The question was at which biaxial strain in its plane the electron affinity of BN (single layer) comes to 1.02 eV, within 0.02 eV. We answered it with PBE calculations in CP2K. Calculations are available only at -1, 0, +1 and +2 %.

The first run, at +2 %, gave 1.36 eV. The search began at an extreme setting. That run gave a value above the target. All remaining candidates therefore lie on one side. The next run, at 0 %, gives 1.13 eV. A linear estimate from the last two runs places the target near −1.0 %. We used the nearest available setting, −1 %, and obtained 1.02 eV. This lies within the tolerance of the target value. No further runs are needed.